We search 12 crystals that contain indium for one with a band gap of 0.755 eV, within 0.050 eV. Each candidate is calculated in turn with G0W0@LDA in ABINIT. All calculations start from structures relaxed with PBE.

The known mean atomic mass of each candidate is given in the following table.

```
candidate  structure  mean atomic mass (u)
AlIn2N3        P-3m1                  49.8
InP         wurtzite                  72.9
ScInN2        P4/mmm                  46.9
Al2InAs3        P3m1                  65.6
AlInP2           R3m                  50.9
YScInN3         P3m1                  48.5
AlGaInP3        P3m1                  50.7
Al2InP3         P3m1                  43.6
Al2InSb3        P3m1                  89.0
AlInP2         P-4m2                  50.9
Sc2InN3        P-3m1                  41.1
InAlN2          P3m1                  42.5
```

Earlier work on crystals that contain indium shows that their band gaps mostly fall as their mean atomic masses grow, so the mean atomic mass of a candidate is a fair guide to its band gap. Our first choice is Al2InAs3, with a result of 0.922 eV. We need a lower value, so we choose InP with its higher mean atomic mass of 72.9 u. It gives 1.021 eV. The result for InP moved away from the target, against the rule of thumb. So the mean atomic mass is not all that counts. We continue the search. Since the value is too high, we move to Al2InSb3, which has a higher mean atomic mass (89.0 u). The result is 0.787 eV. This crystal meets the target of 0.755 eV, so the search stops after three runs.